The aim was to find which of 13 crystals of space group Immm that contain selenium has a density of 6.19 g/cm³ to within 0.07 g/cm³. Candidates were calculated one after another with GPAW 26.7.0 at the PBEsol level. For each candidate, the mean atomic mass is already known and is given in the table below.

| candidate | mean atomic mass (u) |
|---|---|
| Ge5Se3S2 | 66.42 |
| Zn2PbSe3 | 95.81 |
| Sn3Se2S | 91.02 |
| LaY2Se3 | 92.27 |
| Cd3Se2S | 87.87 |
| Hg2SnTeSe2 | 134.24 |
| Cd2SnTeSe2 | 104.85 |
| Ge2SnTeSe2 | 91.59 |
| Al2GaInTe3Se | 87.53 |
| Sn3SeS2 | 83.20 |
| MgPb2Se2S | 104.78 |
| YSe | 83.94 |
| Ge3Se2S | 67.98 |

Among crystals of space group Immm that contain selenium, a higher mean atomic mass has been found in earlier results to go mostly with a higher density, and the selection was guided accordingly.

For LaY2Se3, the first candidate, the density was calculated as 6.28 g/cm³. A crystal with a lower mean atomic mass was required, since the result was too high. For Sn3Se2S, with 91.02 u, the calculation yielded 5.97 g/cm³. A crystal with a higher mean atomic mass was required, since the result was too low. For Ge2SnTeSe2, with 91.59 u, the calculation yielded 6.18 g/cm³. This crystal is therefore the one that was sought, and the search was ended.